### Finding the thickness of a film with (100) faces at which VO2 (P4_2/mnm) reaches a wanted surface energy

We look for the thickness of a film with (100) faces at which VO2 (P4_2/mnm) has a surface energy of 0.714 J/m² (to within 0.007 J/m²), using PBE in SIESTA. Runs can be performed at 4.5, 6.8, 9.1 and 11.3 Å, but not at any intermediate setting.

Our first run is at 11.3 Å and gives 0.585 J/m². Starting from an extreme setting, the first result came out too low. This leaves the settings on one side only, and the next run, with 6.8 Å, yields 0.670 J/m². The last step went the right way but not far enough, so we go on to 4.5 Å, which gives 0.717 J/m². This matches the target of 0.714 J/m² within the tolerance, so the search ends.